Using HSE06@PBE in GPAW, I vary the pressure until the band gap of NaMgAs (P4/nmm) is 1.801 eV to within 0.010 eV. The crystal structures had been relaxed with PBEsol before these calculations. For this, I am restricted to runs at 0, 0.5, 1 and 2 GPa.

First setting tried: 0 GPa. Result: 1.743 eV.

My starting point was already at the end of the range, and the result there was too low. That leaves only one direction to go, so the next run was 1 GPa, which gave 1.863 eV.

Drawing a straight line through the last two points puts the target near 0.48 GPa. At 0.5 GPa, the nearest available, the result is 1.804 eV.

That matches 1.801 eV within tolerance. Done.